Target: a volume per atom of 31.757 Å³, within 0.800 Å³, among 11 crystals of space group P3m1. Candidates are computed in turn with PBE+U in VASP 6.6.1. The table gives the known mean atomic mass for every candidate.

| candidate | mean atomic mass (u) |
|---|---|
| CdPbS2 | 95.93 |
| MgZn5Te3Se3 | 80.91 |
| ZnPbS2 | 84.17 |
| YMn3AgO8 | 37.66 |
| MgZnTe2 | 86.22 |
| Ba2TiCrO6 | 47.05 |
| YV3CuO8 | 33.33 |
| MgMnZn8O10 | 38.11 |
| YCr3CuO8 | 33.57 |
| MgMn4O5 | 32.41 |
| HgPbS2 | 117.98 |

Earlier results for crystals of space group P3m1 show that a higher mean atomic mass mostly goes with a larger volume per atom, which guides the choice.

1. First candidate: CdPbS2, with a volume per atom of 30.760 Å³.
2. To go up, the next choice is HgPbS2, whose mean atomic mass of 117.98 u is higher. It gives 31.383 Å³.

This is the crystal that was wanted, and the search ends.